# The effective electron mass of crystals that contain bismuth and a search for a chosen value

Which of 8 crystals that contain bismuth has an effective electron mass of 0.422 mₑ, within 0.020 mₑ? To find out, we calculate the effective electron mass with rev-vdW-DF2 in VASP 6.6.1, one candidate at a time. Earlier calculations already give the band gap of each candidate, as listed in the following table.

```
candidate           band gap (eV)
Ga2BiBr (R3m)               0.546
Pb4Bi4Te5Se5 (Pm)           0.507
In2GeBi2S7 (P-3m1)          0.461
GeBiSbTe4 (P2_1/m)          0.361
ScGeBiTe4 (R3m)             0.660
Ge2BiSbS5 (P3m1)            0.513
NbPb2BiO6 (Pmm2)            1.370
CuBiSCl2 (Cmcm)             0.654
```

Among crystals that contain bismuth, earlier results show that the effective electron mass is mostly larger when the band gap is larger. This guided which candidate we tried.

The calculation for Ge2BiSbS5, the first candidate, gives 0.233 mₑ. The result is below the target. Following the rule of thumb, we turn to a larger band gap and try ScGeBiTe4 (0.660 eV), which gives 0.496 mₑ. A linear estimate from the last two results points to a band gap of roughly 0.619 eV. Among the crystals not yet calculated, CuBiSCl2 is nearest at 0.654 eV, and we obtain 0.422 mₑ. This crystal is therefore the one we set out to find, with 0.422 mₑ as the target, and no further candidates needed checking.